Target: a basal-plane lattice thermal conductivity at 300 K of 17.98 W/(m K), within 1.00 W/(m K). Candidates: 9 crystals of space group P-4m2. Each is calculated with PBEsol in the unnamed plane-wave code, one at a time.

The following table gives the Debye temperature of every candidate. The values come from earlier calculations.

| candidate | elastic Debye temperature (K) |
|---|---|
| Al2GaInSb4 | 248 |
| InCuSe2 | 228 |
| GaAlAs2 | 353 |
| In3AsP2 | 273 |
| Al3AsP2 | 469 |
| Hg4Te3Se | 138 |
| CuInS2 | 285 |
| AlGaIn2Sb4 | 220 |
| Zn3CdO4 | 325 |

In earlier results for crystals of space group P-4m2, Debye temperature and basal-plane lattice thermal conductivity at 300 K mostly rise together. We pick candidates with this in mind.

The search begins with Al3AsP2. The calculated basal-plane lattice thermal conductivity at 300 K is 43.38 W/(m K).

This is too high. A crystal with a lower Debye temperature is next: CuInS2, with 285 K. It gives 14.07 W/(m K).

From a straight line through the last two points, the target lies near a Debye temperature of 310 K. We take Zn3CdO4, at 325 K, and get 18.05 W/(m K).

This crystal matches the target. No further candidates are needed.